Which biaxial strain in the (110) plane gives ZrSnSe2S2 (P-4) a minimum direct gap of 2.041 eV, to within 0.008 eV? This is determined by calculations with HSE06@PBE in GPAW. Structure relaxation was done separately, with r2SCAN, before these calculations. Only the settings 0, +0.8, +1.6 and +2.4 % are available for runs.

Run 1, at 0 %: 2.158 eV. Too high at the extreme setting, so the next run moves inward. At +0.8 % the result is 2.102 eV. A straight line through the last two runs reaches the target at about +1.67 %. The nearest available setting is +1.6 %, which gives 2.046 eV. This is within the tolerance, and the search ends after three runs.